### Finding the biaxial strain in the (11-20) plane at which In2SbAs (R3m) has the in-plane stress we want

Take In2SbAs (R3m). We change its biaxial strain in the (11-20) plane until the in-plane stress is 0.709 GPa, within 0.200 GPa. The calculations are LDA, done in SIESTA 5.4.2. There are runs at -1.6, -0.8, +0.8 and +1.6 %. Those are the only settings we can use.

Start with -1.6 %. The value comes out at -1.593 GPa. Right now we are too low. From physics, more stretching needs more tensile stress. So the next run should use +0.8 %. That run gives 0.770 GPa.

This meets the target 0.709 GPa within the tolerance. No more runs are needed. For exactly 0.709 GPa, interpolation between the runs points to about +0.738 %.